### Dependence of the uniaxial stress of BeS (zinc blende) on strain along [111] under uniaxial stress

Calculations with MS2 in VASP were used to find the strain along [111] under uniaxial stress at which BeS (zinc blende) has a uniaxial stress of 5.98 GPa, within 0.60 GPa. No setting other than -3, -1.5, +1.5 and +3 % is accessible to the calculations.

We started at +1.5 % and obtained 3.07 GPa.

So far the result is too low. It is known that more stretching needs more tensile stress. The search therefore moves to +3 %. There the value is 5.95 GPa.

This meets the tolerance. In total, the search required two runs.